We go through 10 crystals of four elements one at a time, computing the Young's modulus with r2SCAN in VASP 6.6.1, until one lands within 7.0 GPa of 102.3 GPa.

For each candidate, the mean nearest-neighbour distance is already known from earlier calculations. The table collects these values.

| candidate | mean nearest-neighbour distance (Å) |
|---|---|
| AlGaIn2Sb4 (P-4m2) | 2.72 |
| Ba2BiPO6 (Fm-3m) | 2.04 |
| Cd2SiGeP4 (I-4) | 2.34 |
| Zr2HfAlN (Cmcm) | 2.38 |
| In4SbAs2P (P-42m) | 2.64 |
| Ag6AsPSe8 (Pm) | 2.41 |
| MgGeSbAs (I2_12_12_1) | 2.56 |
| AlAgHg2Te4 (I-42m) | 2.71 |
| CuSnPF (P4/mmm) | 2.25 |
| BaCaNb2O6 (Fm-3m) | 2.19 |

Earlier results for crystals of four elements show that those with a larger mean nearest-neighbour distance mostly have a lower Young's modulus. This guides the choice of candidates.

1. We begin the search at MgGeSbAs, which yields 63.6 GPa.
2. Since the value is too low, we try Ag6AsPSe8, which has a smaller mean nearest-neighbour distance (2.41 Å). Result: 32.2 GPa.
3. The value for Ag6AsPSe8 drifts away from the target. The mean nearest-neighbour distance guides the search only in part, and we proceed. Since the value is too low, we try BaCaNb2O6, which has a smaller mean nearest-neighbour distance (2.19 Å). Result: 226.3 GPa.
4. From the last two results, a straight line places the target at a mean nearest-neighbour distance of about 2.33 Å. Cd2SiGeP4, with 2.34 Å, lies closest and yields 104.9 GPa.

This crystal is the one the search looks for, so it stops here.